Which strain along [100] under uniaxial stress gives AlInAs2 (P-4m2) the volume per atom we want

At what strain along [100] under uniaxial stress does the volume per atom of AlInAs2 (P-4m2) come to 25.251 Å³ (within 0.020 Å³)? To find out, we ran SCAN calculations in VASP. Runs can only be done at the following settings: -1.6, -0.8, 0, +0.8 and +1.6 %.

Our first run is at 0 %, with a result of 25.339 Å³. The value so far is too high. Since stretching a crystal usually gives it more volume, the next setting to try is -0.8 %, and it gives 25.250 Å³. The target of 25.251 Å³ is met within the tolerance, and the search ends here.